## Locating a given ionisation energy among films that contain rubidium

Out of 12 films that contain rubidium, the search looks for one with an ionisation energy of 7.33 eV ± 0.20 eV. Each candidate is calculated in turn with LDA in Quantum ESPRESSO.

Values of band gap from earlier calculations are available for all candidates and are shown here.

```
candidate,crystal structure,film,band gap (eV)
RbGaF4(100),–,"7 Å, F at the surface",5.384
RbGaClF3(100),–,"7 Å, Cl at the surface",4.937
RbAgF2(001),–,"11 Å, Ag at the surface",1.653
RbLaF4(11-20),R-3m,8.3 Å,5.945
RbGaBrF3(100),–,"7 Å, Br at the surface",4.044
RbFeMo2O8(10-10),P-3m1,9.7 Å,0.505
RbScO2(11-20),R-3m,6.4 Å,2.736
RbKNa2H4(110),–,"10 Å, Rb at the surface",2.312
RbF(001),rock salt,8.2 Å,5.101
RbLiO(11-20),P6_3/mmc,3.4 Å,0.960
RbKCl2(110),P4/mmm,9.4 Å,4.818
RbKF2(001),–,"11 Å, K at the surface",5.391
```

For films that contain rubidium, earlier results indicate that band gap and ionisation energy mostly rise together. Candidates with a larger band gap are therefore expected to have a higher ionisation energy.

The search starts with RbKNa2H4(110), which gives 3.27 eV. Too low, so the search moves to a larger band gap. RbLaF4(11-20), with 5.945 eV, gives 7.29 eV. As the result falls within the tolerance, this crystal is the one the search was for.